At which biaxial strain in the (001) plane does the density of ZrTiSi2 (Pmn2_1) come to 5.06 g/cm³, to within 0.01 g/cm³? We answer this question with MACE-MPA-0 calculations in MACE. The search is restricted to the settings at which runs can be performed, namely -2.4, -1.6, -0.8 and 0 %.

The first run, at 0 %, gives 5.00 g/cm³.

We know from physics that stretching a crystal usually lowers its density. With the present value too low, the appropriate next setting is -0.8 %, and the calculation there gives 5.06 g/cm³.

This agrees with the target within the tolerance, and the search concludes.